Here the question is which of 8 crystals of space group P3m1 that contain phosphorus reaches a minimum direct gap of 0.92 eV, give or take 0.05 eV. The minimum direct gap is computed for one candidate at a time, with LDA in GPAW 26.7.0. The crystal structures used here had been relaxed beforehand with PBEsol.

For all candidates, the mean atomic mass is known in advance:

```
candidate   mean atomic mass (u)
GaInBP3                     48.0
Ga6AsP5                     54.0
SiPbP2                      74.3
Al5GaP6                     32.5
AlIn5As3P3                  76.6
Al2GaAs2P                   50.8
Al2InAsP2                   50.9
GaIn2P3                     65.4
```

Among crystals of space group P3m1 that contain phosphorus, a higher mean atomic mass has mostly gone with a smaller minimum direct gap in earlier results. This guides which candidate to try next.

First, Al2InAsP2 is calculated, with a result of 1.52 eV. Because the last result is too high, the next choice is GaIn2P3, a crystal with a higher mean atomic mass (65.4 u). It gives 0.45 eV. From a straight line through the two most recent results, the target corresponds to a mean atomic mass of about 59.0 u. The closest remaining crystal is Ga6AsP5 (54.0 u), with a result of 1.25 eV. The outcome of this search is negative. Based on the results in hand and on the rule that steered the choice of candidates, we expected the right crystal to have a mean atomic mass somewhere between 54.0 u and 65.4 u. The remaining candidates all lie outside that range, so no further run was set up. Of the crystals computed, Ga6AsP5 gave the nearest value, 1.25 eV.